# How the density of Br2Cl3F3 (Cm) depends on strain along [010] under uniaxial stress: status of the search

The question for Br2Cl3F3 (Cm) is at which strain along [010] under uniaxial stress its density reaches 3.050 g/cm³, within 0.005 g/cm³. I am answering it with PBE+D3(BJ) calculations in GPAW. I can only run calculations at the following settings: -3.6, -2.4, -1.2 and 0 %.

I started at −2.4 %, which gives 3.116 g/cm³. The value so far was too high. Since stretching a crystal usually lowers its density, I moved to 0 %, on the side this points to, and obtained 3.049 g/cm³. Since this is within the tolerance, no further runs were needed.